At which biaxial strain in its plane does the electron affinity of AlPN2 (single layer) reach 4.79 eV? A deviation of 0.01 eV is allowed. The runs use PBE in PySCF. The settings at which a calculation may be performed are restricted to -0.8, 0, +0.8 and +1.6 %.

At 0 %, the first run yields 4.66 eV. This is too low. One run does not show which way to go. So the second run is at +0.8 %. It gives 4.72 eV. A straight line through the last two runs reaches the target at about +1.73 %. The nearest available setting is +1.6 %. It gives 4.79 eV. The value is close enough to the target. No further runs are needed.

Here are all the runs described above. They are listed in the order they were made.

```
strain (%)  electron affinity (eV)
0                             4.66
0.8                           4.72
1.6                           4.79
```